### Looking for the biaxial strain in the (001) plane that gives Ba2HfSe2S2 (I4/mmm) the wanted band gap

This search looks for the biaxial strain in the (001) plane that brings the band gap of Ba2HfSe2S2 (I4/mmm) to 0.61 eV (tolerance 0.01 eV). Calculations use rVV10+SOC in the unnamed plane-wave code. The available settings are limited to -1.2, 0, +1.2 and +2.4 %, and the answer must be sought among these.

We started at +1.2 % and got 0.64 eV. That is too high, and one run doesn't show which way to go, so we tried +2.4 % next. It gives 0.66 eV. The last step went the wrong way, so next is 0 %, on the other side. It gives 0.61 eV. That matches 0.61 eV within the tolerance. Search finished.